Which of 11 crystals that contain cadmium has a band gap of 1.26 eV, within 0.09 eV? Candidates are calculated one by one with r2SCAN+D4 in VASP. For all candidates, the mean atomic mass is available beforehand:

| candidate | structure | mean atomic mass (u) |
|---|---|---|
| MgCdO2 | P3m1 | 42.2 |
| CdHgI2Br2 | Pmm2 | 121.1 |
| CsCdSb | P4/nmm | 122.4 |
| CdH2O2 | P-3m1 | 29.3 |
| Zn2Cd2Te3Se | R3m | 102.2 |
| Zn3CdTe2Se2 | Pm | 90.2 |
| ZnCdSeS | R3m | 72.2 |
| KCdF3 | cubic perovskite | 41.7 |
| CdO | P4_2/mnm | 64.2 |
| MgCd2S3 | P3m1 | 57.6 |
| CdSCl | P2_1/m | 60.0 |

The choice rests on earlier results for crystals that contain cadmium. There, the band gap is mostly smaller where the mean atomic mass is higher.

The first candidate is CdSCl. Its band gap comes out as 0.00 eV. The last result is below the target, so the search moves to a lower mean atomic mass. CdH2O2, with 29.3 u, gives 2.24 eV. A straight line through the last two results puts the target at a mean atomic mass of about 42.7 u. Closest among those left is MgCdO2 (42.2 u), which gives 1.26 eV. That matches 1.26 eV within the tolerance, so this is the crystal.